The question here is at which pressure the lattice parameter a of Y2PF3 (Cmmm) reaches 7.8345 Å, within 0.0050 Å. We answer it with PBEsol calculations in SIESTA 5.4.2. The settings available for a run are 0, 2, 4 and 6 GPa, and nothing in between.

Our first setting is 0 GPa, which gives 7.9021 Å. So far the value is too high, and pressure usually shortens the lattice parameters. That points to 2 GPa as the next setting, and it gives 7.8648 Å. The last two results, joined by a straight line, point to about 3.6 GPa. Running at the nearest available setting, 4 GPa, gives 7.8333 Å. This is within the tolerance of the target, so the search stops here.